The aim is to find which of 11 crystals of space group P-6m2 has a Young's modulus of 157.0 GPa, to within 10.0 GPa. The Young's modulus is calculated with PET-OMat-S in UPET, one candidate at a time. The following table lists the mean nearest-neighbour distance of the candidates, drawn from calculations carried out earlier.

```
candidate   mean nearest-neighbour distance (Å)
Al5Co3Ir2                                  2.58
HfAlWC                                     2.35
MnFe4CoPt2                                 2.53
W3Mo2N5                                    2.18
NbV4MoC6                                   2.13
Sr7Mg                                      4.09
ZrTaInC                                    2.45
Hf4AlInC2                                  2.47
CoNi4Pd5                                   2.63
Sr2AgAuAs2                                 2.88
TaW4N5                                     2.21
```

Among crystals of space group P-6m2, a larger mean nearest-neighbour distance has mostly gone with a lower Young's modulus in earlier results, and the choice of candidates is guided by this.

1. Beginning with Sr2AgAuAs2, the result is 73.6 GPa.
2. The result is below the target, which points to a crystal with a smaller mean nearest-neighbour distance. MnFe4CoPt2, whose mean nearest-neighbour distance is 2.53 Å, gives 158.1 GPa.

This is the crystal sought, as its value is close enough to 157.0 GPa.